This section searches 15 films that contain germanium for one whose electron affinity equals 2.081 eV, allowing a deviation of 0.100 eV. Each candidate is calculated separately in GPAW with PBEsol.

The following table lists the mean nearest-neighbour distance of the candidates, taken from earlier calculations.

| candidate | crystal structure | film | mean nearest-neighbour distance (Å) |
|---|---|---|---|
| GeSnSeS(110) | Pmc2_1 | 14.6 Å | 2.496 |
| Ge4Br(111) | – | 13 Å, H-capped, Br at the surface | 2.402 |
| ZnGeAs2(11-20) | R3m | 8.0 Å | 2.394 |
| NaTlGeF6(110) | F-43m | 8.8 Å | 1.960 |
| Ca4SiGe(101) | P4/mmm | 8.2 Å | 3.070 |
| Ge3TeSeS(010) | Cm | 5.9 Å | 2.480 |
| Ge2TeS(11-20) | R3m | 10.0 Å | 2.509 |
| ZnGeN2(11-20) | R3m | 8.0 Å | 1.856 |
| GeSnO4(100) | P-42_1m | 9.2 Å | 1.904 |
| Si3Ge2C(11-20) | P3m1 | 3.6 Å | 2.083 |
| GeSe(11-20) | R3m | 3.9 Å | 2.568 |
| MgGeO3(100) | C2/m | 16.0 Å | 1.873 |
| Si2GeSnC2(010) | Cm | 3.4 Å | 1.930 |
| HgGeSe2(100) | Pmn2_1 | 9.8 Å | 2.443 |
| Ge2SnSe2S(11-20) | P3m1 | 4.0 Å | 2.527 |

For films that contain germanium, previous results suggest that the mean nearest-neighbour distance and the electron affinity tend to move in opposite directions: those with a larger mean nearest-neighbour distance mostly have a smaller electron affinity. This serves as a guide in the present search. The calculation for GeSe(11-20), taken first, gives 4.067 eV. To lower the result, a candidate with a larger mean nearest-neighbour distance is selected, namely Ca4SiGe(101) (3.070 Å). It yields 2.102 eV. With this result, the crystal sought has been found, the target of 2.081 eV having been met after two runs.